The question addressed here is at which biaxial strain in the (001) plane the mean nearest-neighbour distance of Be12Co (I4/mmm) comes to 2.115 Å within 0.001 Å. Calculations with PBEsol in GPAW provide the answer. Runs can be carried out at -1.5, -1, -0.5 and 0 %, and at no other setting.

Starting at 0 %, the calculation returns 2.125 Å. It is known that stretching a crystal usually moves its atoms apart. As the result so far is too high, the search moves to -0.5 %, where the value is 2.120 Å. A linear estimate from the last two results places the target near -1.00 %. The closest setting available, -1 %, yields 2.115 Å. This value lies within the tolerance of the target, so the search stops here.